At which biaxial strain in the (10-10) plane does the mean nearest-neighbour distance of W2C (P-31m) reach 2.0826 Å, within 0.0010 Å? We answer this with PBEsol calculations in VASP. We can run the calculation only at -1.2, 0, +1.2 and +2.4 %.

A first calculation at +1.2 % returns 2.1016 Å.

The value so far is too high. Since stretching a crystal usually moves its atoms apart, the next run moves to −1.2 %, which gives 2.0826 Å.

Here the result reaches the target of 2.0826 Å within the tolerance, and the search ends.